The search covers 12 films with (001) faces. Ionisation energy is calculated successively with PBE in Quantum ESPRESSO 7.5 until a value within 0.100 eV of 7.584 eV is found. The mean nearest-neighbour distance of each candidate is known from earlier calculations:

```
candidate       crystal structure    film  mean nearest-neighbour distance (Å)
GeSnO4(001)                P2_1/c   5.1 Å                                 1.86
SrCO3(001)                   Pnma   4.3 Å                                 1.53
PbF2(001)                    Pnma  11.7 Å                                 2.40
KMnS2(001)                   C2/c   4.9 Å                                 2.52
CaSe(001)               rock salt  17.9 Å                                 2.95
GeO2(001)                P4_12_12   5.5 Å                                 1.71
YNbO4(001)                   P2/c   5.3 Å                                 1.93
SnF2(001)                P4_12_12   6.3 Å                                 2.21
TiO2(001)                  P2_1/c  10.0 Å                                 1.84
ZnSn2O5(001)                 Cmcm  10.4 Å                                 2.01
Sr2ZrHfO6(001)             P2_1/c   8.8 Å                                 2.12
SnTe(001)               rock salt   9.6 Å                                 3.10
```

Earlier results for films with (001) faces show that those with a larger mean nearest-neighbour distance mostly have a lower ionisation energy. This guides the choice of candidates.

GeSnO4(001) is calculated first. Result: 7.368 eV. The value is too low. TiO2(001), whose mean nearest-neighbour distance is smaller at 1.84 Å, is calculated next and gives 7.627 eV. The result matches 7.584 eV, so this crystal is the one sought. The search ends after two runs.